**Selecting a crystal by Fermi velocity from among crystals of space group Cmmm**

This workflow searches 13 crystals of space group Cmmm for a Fermi velocity of 5.0 ×10⁵ m/s, accepting results within 0.2 ×10⁵ m/s. Each candidate is calculated in turn with PBEsol in VASP 6.6.1.

Earlier calculations give the following values of mean nearest-neighbour distance for the candidates.

| candidate | mean nearest-neighbour distance (Å) |
|---|---|
| FeNi3 | 2.4564 |
| NbRe | 2.7441 |
| ReW | 2.6936 |
| AgRu3 | 2.6958 |
| TaMn | 2.5372 |
| TaCo2Mo | 2.6238 |
| AgW3 | 2.7104 |
| Fe3Co | 2.4148 |
| NbMo3 | 2.7023 |
| NbW | 2.7685 |
| VW | 2.6209 |
| CoNi3 | 2.4368 |
| TiTa3 | 2.8154 |

The search draws on a trend seen in earlier results for crystals of space group Cmmm, where a larger mean nearest-neighbour distance mostly comes with a higher Fermi velocity.

We begin with ReW, which gives 7.0 ×10⁵ m/s.

Too high. The next choice is TaMn, whose mean nearest-neighbour distance of 2.5372 Å is smaller, and it yields 4.0 ×10⁵ m/s.

The last two results, joined by a straight line, indicate a mean nearest-neighbour distance of around 2.5893 Å. The closest candidate still available is VW (2.6209 Å). Its result is 5.1 ×10⁵ m/s.

The value is close enough to 5.0 ×10⁵ m/s, so this is the crystal required.